Density of CaBiI (Fmmm) as a function of pressure

The pressure at which the density of CaBiI (Fmmm) equals 6.392 g/cm³, to within 0.050 g/cm³, is found by calculations in VASP with PBE. The set of settings for which results can be obtained is limited to 0, 2, 4 and 6 GPa.

A first calculation at 0 GPa returns 6.005 g/cm³. With the value too low, the next setting is chosen on the side indicated by physics: pressure raises the density. This gives 4 GPa, with the result 6.760 g/cm³.

The linear estimate from the last two runs is about 2.1 GPa. The next run is at the nearest setting, 2 GPa, and gives 6.423 g/cm³. The result lies within the tolerance, and the search stops here, after three runs.

The following table gives all runs in chronological order.

```
pressure (GPa)  density (g/cm³)
0                         6.005
4                         6.760
2                         6.423
```